This part of the work searches over thickness of a film with (110) faces for LiAgTe (half-Heusler) until its minimum direct gap matches 1.08 eV to within 0.02 eV, using PBEsol calculations in Quantum ESPRESSO 7.5. Runs are only possible at 4.6, 6.9, 9.2 and 11.5 Å.

First up is the run at 4.6 Å, which gives 1.43 eV.
A value that is too high from the very end of the range narrows things down to one side. Our next run therefore used 9.2 Å, and it returned 1.15 eV.
That step went the right way but not far enough, so we moved on to 11.5 Å. It gives 1.09 eV.
That is within the tolerance, so the search ends here after three runs.